This search covers 12 crystals of three elements. The goal is a refractive index of 3.06, within 0.06. Candidates are calculated one at a time with LDA in VASP 6.6.1. The structures used here come from an earlier relaxation with PBE. We start from known values. The table shows the band gap of each candidate, taken from earlier calculations.

| candidate | structure | band gap (eV) |
|---|---|---|
| MgSiO3 | R3c | 4.902 |
| Rb2HfCl6 | Fm-3m | 3.938 |
| K2HfCl6 | Fm-3m | 3.862 |
| NaLi3F4 | Pm-3m | 7.341 |
| YSc2F9 | P-3m1 | 6.291 |
| ScAlN2 | P3m1 | 3.083 |
| Ba3CaBr8 | Pm-3m | 3.564 |
| ScAlP2 | P3m1 | 1.514 |
| Al2AsP | R3m | 1.305 |
| Ba3CaF8 | Pm-3m | 5.688 |
| Na3LiF4 | Pm-3m | 6.107 |
| CaClF | P4/nmm | 5.435 |

The choice is guided by earlier results for crystals of three elements. In those, the band gap and the refractive index mostly move in opposite directions. A larger band gap therefore points to a lower refractive index.

We start with K2HfCl6. The result is 1.70. The result is below the target. The next candidate should have a smaller band gap. We take Al2AsP, whose band gap is 1.305 eV. It gives 3.01. The tolerance is met. We have found the crystal we were looking for.